To find a crystal among 11 crystals that contain lutetium with a volume per atom of 14.7 Å³ (within 0.2 Å³), I calculated candidates one at a time using SevenNet-l3i5 in SevenNet.

Below is the mean atomic mass of each candidate, which is known in advance.

| candidate | structure | mean atomic mass (u) |
|---|---|---|
| Lu4Ti3O12 | R-3 | 54.50 |
| LuGaO3 | P6_3/mmc | 58.54 |
| LuYAl2O6 | I-42m | 41.38 |
| LuGaB4 | Cmmm | 47.99 |
| LuGa2InO6 | Cm | 52.52 |
| LuYBi2O6 | P3m1 | 77.78 |
| LuYO3 | R-3c | 62.37 |
| Lu3TaO7 | Cmmm | 74.35 |
| LaLuZr2O7 | Imma | 55.30 |
| LuS | rock salt | 103.52 |
| LuRh3B | Pm-3m | 98.90 |

The choice is guided by a trend seen in earlier results for crystals that contain lutetium: a higher mean atomic mass mostly goes with a larger volume per atom. First up is Lu3TaO7, which gives 13.0 Å³. That is too low, so a crystal with a higher mean atomic mass comes next: LuYBi2O6, whose mean atomic mass is 77.78 u. It gives 14.6 Å³. Close enough: this is the crystal that was wanted.